Screening crystals of space group P4/nmm that contain germanium for a prescribed density of states near the Fermi level

A crystal with a density of states near the Fermi level of 0.91 states/eV per atom, within 0.03 states/eV per atom, is sought among 8 crystals of space group P4/nmm that contain germanium. One candidate at a time is calculated with PBE in GPAW 26.7.0. The structures were not relaxed with the method used here but with PBEsol. The candidates and their known mean atomic masses are listed below.

```
candidate  mean atomic mass (u)
MnAlGe                    51.52
TiRuGe                    73.86
IrMoGe                   120.27
IrRuGe                   121.97
IrOsGe                   151.69
NiIrGe                   107.85
ZrGeSb                    95.20
NbGeSb                    95.77
```

We rely on a trend found in earlier results for crystals of space group P4/nmm that contain germanium. A higher mean atomic mass there mostly comes with a higher density of states near the Fermi level. This trend informs which candidate to try. The search starts with NbGeSb, which gives 0.24 states/eV per atom. Too low a result calls for a higher mean atomic mass. The candidate IrOsGe, at 151.69 u, gives 1.05 states/eV per atom. This result is too high, so the next candidate should have a lower mean atomic mass. It is IrRuGe, with a mean atomic mass of 121.97 u, and gives 1.39 states/eV per atom. IrRuGe does not follow the rule of thumb, as its result moved away from the target. Other factors besides the mean atomic mass play a role. Since the value is too high, NiIrGe is taken next for its lower mean atomic mass of 107.85 u. The result is 0.89 states/eV per atom. The crystal therefore meets the target. No further candidates were examined.